**Tuning the minimum direct gap of Sr2SnO4 (I4/mmm) by biaxial strain in the (110) plane**

Goal: find the biaxial strain in the (110) plane at which Sr2SnO4 (I4/mmm) has a minimum direct gap of 4.11 eV, within 0.02 eV. We use r2SCAN calculations in VASP. Values are available at -1.6, -0.8, 0, +0.8 and +1.6 %. Other settings have no entries.

Run 1 is at 0 %. The result is 3.91 eV. Too low. A single run gives no direction, so we try -1.6 %. The result is 4.10 eV. This matches the target of 4.11 eV within the tolerance. The search stops after two runs.